At which pressure does the maximum zone-centre phonon frequency without LO shift of H9C14NO (P2_1/c) come to 3536.8 cm⁻¹, to within 2.0 cm⁻¹? Calculations with r2SCAN+D3(BJ) in the unnamed plane-wave code are used to find out. Settings other than 0, 1.5, 3, 4.5 and 6 GPa cannot be run.

The search starts at 0 GPa, with a result of 3551.4 cm⁻¹.

The first run used a setting at one end of the range, and its result was too high. Only settings on one side of it remain, so 1.5 GPa is run next. It gives 3535.5 cm⁻¹.

This is within the tolerance, and the search ends.